We search 11 films with (11-20) faces for a surface energy of 1.467 J/m², allowing 0.050 J/m². The surface energy of each candidate is computed separately with PET-OMAD-S in UPET 0.3.1.

Earlier calculations already provide the mean nearest-neighbour distance for every candidate, listed here.

\begin{tabular}{lrrr}
\hline
candidate & crystal structure & film & mean nearest-neighbour distance (Å) \\
\hline
Li4Ag2PbBi(11-20) & R3m & 9.4 Å & 2.76 \\
Ga4C3(11-20) & R-3m & 5.1 Å & 1.96 \\
CdSnAs2(11-20) & R-3m & 8.0 Å & 2.70 \\
LiCoO2(11-20) & P6\_3mc & 7.1 Å & 1.86 \\
CsCd4P3(11-20) & R-3m & 8.7 Å & 2.68 \\
LuYO3(11-20) & P-3m1 & 3.6 Å & 2.10 \\
GaAlAs2(11-20) & R3m & 16.1 Å & 2.44 \\
LuScBiSb(11-20) & R3m & 6.4 Å & 2.90 \\
Al2CS(11-20) & R-3m & 6.4 Å & 2.08 \\
AgSbTe2(11-20) & R-3m & 6.4 Å & 2.87 \\
Si3Ge4C(11-20) & P3m1 & 5.7 Å & 2.21 \\
\hline
\end{tabular}

Candidates are chosen using a trend seen in earlier results for films with (11-20) faces. Those with a larger mean nearest-neighbour distance mostly show a lower surface energy.

We begin with LiCoO2(11-20), which gives 2.239 J/m². Since the value is above the target, we turn to GaAlAs2(11-20), with a larger mean nearest-neighbour distance of 2.44 Å. It returns 0.713 J/m². A straight line through the last two results puts the target at a mean nearest-neighbour distance of about 2.15 Å. Of the remaining candidates, LuYO3(11-20) comes nearest (2.10 Å), and it gives 1.109 J/m². The result falls short of the target. We move to a smaller mean nearest-neighbour distance and take Ga4C3(11-20) (1.96 Å), which yields 1.497 J/m². The result is close enough to 1.467 J/m², and this crystal completes the search.